# A target maximum zone-centre phonon frequency without LO shift among crystals of space group P4mm

We have 12 crystals of space group P4mm and want the one whose maximum zone-centre phonon frequency without LO shift is 568 cm⁻¹, within 20 cm⁻¹. Each candidate gets its own PBEsol calculation in the unnamed plane-wave code, one after another.

Each candidate's mean atomic mass is already available, as listed here:

<table>
<tr><th>candidate</th><th>mean atomic mass (u)</th></tr>
<tr><td>TiCuIrW</td><td>121.9</td></tr>
<tr><td>Ta2CuRu</td><td>131.6</td></tr>
<tr><td>Mg2ZnHgS4</td><td>55.4</td></tr>
<tr><td>Zr2Nb2CN</td><td>65.7</td></tr>
<tr><td>Ba2HfTiO6</td><td>59.7</td></tr>
<tr><td>Mg2ZnHgO4</td><td>47.3</td></tr>
<tr><td>Mg2ZnHgSe4</td><td>78.8</td></tr>
<tr><td>Cu2AgPt</td><td>107.5</td></tr>
<tr><td>TaAlNiIr</td><td>114.7</td></tr>
<tr><td>ZrTiPb2O6</td><td>64.9</td></tr>
<tr><td>MgHfO3</td><td>50.2</td></tr>
<tr><td>Sr2Li2SeSF2</td><td>42.3</td></tr>
</table>

Earlier results for crystals of space group P4mm show that a higher mean atomic mass mostly goes with a lower maximum zone-centre phonon frequency without LO shift, and we use that to pick the next candidate. First up is ZrTiPb2O6, which gives 786 cm⁻¹. We're above the target, so we pick Cu2AgPt, whose mean atomic mass of 107.5 u is higher. That gives 239 cm⁻¹. Drawing a straight line through the last two points, the target should sit near a mean atomic mass of 81.9 u. The closest remaining candidate is Mg2ZnHgSe4, at 78.8 u, which gives 229 cm⁻¹. That went the wrong way: Mg2ZnHgSe4 takes us further from the target, which shows the mean atomic mass alone doesn't decide it. We keep going. We're below the target, so we pick Zr2Nb2CN, whose mean atomic mass of 65.7 u is lower. That gives 563 cm⁻¹. That settles it: this crystal is the one we were looking for.